Screening crystals of space group P-6m2 for a target density of states near the Fermi level

Which of 10 crystals of space group P-6m2 has a density of states near the Fermi level of 0.33 states/eV per atom, within 0.02 states/eV per atom? To find out, we calculate the density of states near the Fermi level of one candidate after another with WC in GPAW 26.7.0. These calculations start from structures that had previously been relaxed with r2SCAN. For all candidates, the mean atomic mass is known in advance. The values are as follows.

| candidate | mean atomic mass (u) |
|---|---|
| ZrTaAlC | 77.79 |
| In2CdSnO6 | 55.68 |
| NbRh6Mo | 100.79 |
| Ba2Cu2CS | 74.30 |
| Zn3InAs2P | 70.25 |
| Sc2GaP3 | 42.09 |
| Ga2CdSnO6 | 46.66 |
| Zn3GaAs2P | 63.81 |
| Zn3AlAs2P | 57.71 |
| Zn3TlAs2P | 83.05 |

Among crystals of space group P-6m2, a higher mean atomic mass has mostly gone together with a higher density of states near the Fermi level in earlier results. The search uses this as a guide. A first calculation, for Zn3TlAs2P, yields 0.47 states/eV per atom. The result lies above the target. We therefore move to a lower mean atomic mass and calculate Zn3InAs2P (70.25 u), which yields 0.46 states/eV per atom. This is too high, so a crystal with a lower mean atomic mass is next: In2CdSnO6, whose mean atomic mass is 55.68 u. It gives 0.09 states/eV per atom. A straight line through the last two results places the target at a mean atomic mass of about 65.13 u. The closest remaining candidate is Zn3GaAs2P (63.81 u), which gives 0.53 states/eV per atom. From a linear estimate through the last two results, the target lies near a mean atomic mass of 60.11 u. The closest remaining candidate is Zn3AlAs2P, at 57.71 u, which gives 0.34 states/eV per atom. It matches the target of 0.33 states/eV per atom within the tolerance, and the search stops after five runs.